## HfSeS (single layer): setting the ionisation energy by biaxial strain in its plane

The aim is to find the biaxial strain in its plane at which the ionisation energy of HfSeS (single layer) reaches 5.669 eV, to within 0.009 eV. Calculations with PBEsol in GPAW 26.7.0 are used for this. Runs can be performed only at -1, -0.5, 0, +0.5 and +1 %.

Starting at -1 % gives 5.603 eV. The search began at one end of the range, where the value came out too low. Moving to the only side left, -0.5 % gives 5.651 eV. Not yet far enough, so the search continues to 0 %, which gives 5.696 eV. No setting meets the target. -0.5 % and 0 % are neighbours, and 5.669 eV lies between their results, but neither is within the tolerance. The closest is -0.5 %, at 5.651 eV. A straight line between the two reaches 5.669 eV at about -0.30 %.